We screen 10 crystals of the CsCl type for a lattice parameter a of 2.989 Å, allowing 0.040 Å, with sequential B3LYP calculations in VASP. For every candidate, the mean atomic mass is already known and appears in the table below.

\begin{tabular}{lr}
\hline
candidate & mean atomic mass (u) \\
\hline
AlFe & 41.4 \\
PbTe & 167.4 \\
SiO & 22.0 \\
TiSe & 63.4 \\
NbSi & 60.5 \\
SiF & 23.5 \\
TlCl & 119.9 \\
WS & 108.0 \\
TaTe & 154.3 \\
AlRu & 64.0 \\
\hline
\end{tabular}

The choice follows a trend from earlier results: among crystals of the CsCl type, a higher mean atomic mass mostly comes with a larger lattice parameter a.

We start with WS and obtain a lattice parameter a of 3.030 Å. This is too high, so we turn to a crystal with a lower mean atomic mass: AlRu, with a mean atomic mass of 64.0 u, gives 3.010 Å. This crystal is therefore the one we look for, and the search ends.